Search over pressure for the lattice parameter c of Si4Ge4SnC (R3m)

Calculations with LDA in VASP determine the pressure at which the lattice parameter c of Si4Ge4SnC (R3m) comes to 46.5831 Å, within 0.0500 Å. Runs are available only at 0, 3, 6 and 9 GPa.

At 0 GPa, the first result is 47.3527 Å.

So far the value was too high. The next setting, 3 GPa, lies on the side indicated by the fact that pressure usually shortens the lattice parameters. Its result was 46.9454 Å.

A linear estimate from the last two results puts the target near 5.7 GPa. The closest setting is 6 GPa, which gives 46.6067 Å.

The target is reached at 6 GPa, with 46.6067 Å. In total, three runs were needed.

All runs are listed below in the order in which they were carried out.

```
pressure (GPa),c (Å)
0,47.3527
3,46.9454
6,46.6067
```